The search covers 11 films that contain lead, looking for an ionisation energy of 4.903 eV give or take 0.080 eV. Each candidate is calculated in turn, with r2SCAN in VASP. Before these calculations, each structure was relaxed using PBEsol. The table lists the band gap for each candidate, taken from earlier calculations.

\begin{tabular}{lrrr}
\hline
candidate & crystal structure & film & band gap (eV) \\
\hline
Hg5Ge3Pb2S5(11-20) & – & 9 Å, Pb at the surface & 0.78 \\
PbHCl(11-20) & P6\_3/mmc & 3.9 Å & 1.58 \\
YAuPb(110) & half-Heusler & 4.8 Å & 0.42 \\
CsPbBr3(010) & Pnma & 9.1 Å & 3.63 \\
Pb2TeSe(11-20) & R-3m & 4.4 Å & 1.55 \\
PbCl2(110) & fluorite & 12.2 Å & 3.72 \\
CsPbI3(010) & Pnma & 4.8 Å & 3.51 \\
Pb4SeS3(10-10) & R-3m & 3.6 Å & 0.95 \\
Pb4TeSe3(100) & C2/m & 21.4 Å & 0.82 \\
CdPbSeS(11-20) & R3m & 8.0 Å & 1.89 \\
Pb2TeS(110) & P4/mmm & 6.3 Å & 1.13 \\
\hline
\end{tabular}

Earlier results suggest a rule for films that contain lead. Those with a larger band gap mostly show a higher ionisation energy, and the next candidate is picked accordingly.

Starting with YAuPb(110), the result is 3.835 eV. The result falls short. Choosing a larger band gap leads to CdPbSeS(11-20) (1.89 eV), which gives 5.151 eV. On a linear estimate the target needs a band gap of about 1.61 eV. Among the remaining candidates, PbHCl(11-20) is closest at 1.58 eV. Its result is 5.095 eV. Linear estimate from the last two results: a band gap of about 0.52 eV. The closest remaining candidate is Hg5Ge3Pb2S5(11-20), at 0.78 eV. It gives 4.212 eV. Joining the last two points with a straight line gives a band gap near 1.41 eV. Pb2TeSe(11-20), with 1.55 eV, is nearest among the rest and gives 4.897 eV. This is the crystal that was looked for, so the search ends here.